Among 12 crystals that contain magnesium, the aim was to find one with a density of 5.85 g/cm³ within 0.10 g/cm³. The density was calculated for one candidate at a time with r2SCAN in the unnamed plane-wave code.

Known values of the mean atomic mass for all candidates were as follows.

```
candidate,mean atomic mass (u)
Mg2ZnHgSe4 (P4mm),78.81
MgZnCdTe3 (P3m1),97.48
Mg2ZnHgTe2S2 (Fmm2),79.24
MgZnCdO3 (Cm),41.68
Mg2SbN3 (Cmc2_1),35.40
Mg2SiGeSe6 (R3),62.32
MgZn2Ge3O6 (P3m1),39.08
MgSiO3 (P2_1/c),20.08
MgAu2Sn2Pb (R3m),143.81
Mg4NiO5 (C2/m),23.59
CaMg2N2 (P-3m1),23.34
LaMg2TaO6 (P4/mmm),46.45
```

Among crystals that contain magnesium, earlier results showed that the density was mostly higher where the mean atomic mass was higher, and candidates were chosen accordingly. A first calculation for Mg2SbN3 yielded a density of 4.35 g/cm³. The value was below the target. A crystal with a higher mean atomic mass, Mg2ZnHgSe4 at 78.81 u, was calculated next and yielded 5.84 g/cm³. This value agreed with the target of 5.85 g/cm³ within the tolerance, and the crystal was taken as the one sought.